**Search for the biaxial strain in the (10-10) plane at which Ru (hcp) reaches a target Fermi velocity**

The target is a Fermi velocity of 6.86 ×10⁵ m/s for Ru (hcp), with an accepted deviation of 0.02 ×10⁵ m/s. The required biaxial strain in the (10-10) plane is found from a series of r2SCAN calculations in VASP 6.6.1. Runs are restricted to the settings -1.5, -0.75, 0, +0.75 and +1.5 %.

Starting at 0 %, the first result is 6.68 ×10⁵ m/s. The value obtained so far lies below the target. To determine the direction in which to proceed, a run at +1.5 % is added, and 6.49 ×10⁵ m/s is obtained. A linear estimate places the target at about -1.42 %. Since -1.5 % is the nearest setting available, the next run is made there, with a result of 6.86 ×10⁵ m/s. This result is accepted as within the tolerance, and the search is concluded.